Among 11 crystals of space group P-3m1, we look for one with an elastic constant C11 of 162 GPa, to within 20 GPa. Each candidate is calculated in turn, with PET-OMAD-S in UPET 0.3.1.

Here is the volume per atom for each candidate, taken from earlier calculations.

```
candidate	volume per atom (Å³)
La2ScGa9	19.752
Cd6SeS5	20.154
Ti2VC2N	9.269
Al3AsP2	16.580
Ba2SnS3	29.288
TiTa5C6	10.775
W2TeO9	13.989
La3C2I	24.325
Cu2Ir	12.514
HfTiTaN3	10.396
Hf2TaC3	11.735
```

Among crystals of space group P-3m1, a larger volume per atom mostly goes with a lower elastic constant C11, according to earlier results. That helps us pick the next candidate.

The first candidate, Ba2SnS3, comes out at 79 GPa. Below the target, so we choose Cd6SeS5, whose volume per atom of 20.154 Å³ is smaller, and obtain 120 GPa. By a linear estimate, the target should sit at a volume per atom near 10.797 Å³. So we try TiTa5C6, whose volume per atom of 10.775 Å³ is closest, and obtain 496 GPa. Drawing a straight line through the two latest results, we expect the target near a volume per atom of 19.106 Å³. We take La2ScGa9 (19.752 Å³) and get 127 GPa. A linear estimate from the last two results points to a volume per atom of roughly 18.901 Å³. The closest remaining candidate is Al3AsP2, at 16.580 Å³, which gives 155 GPa. This crystal meets the target, and we stop after five runs.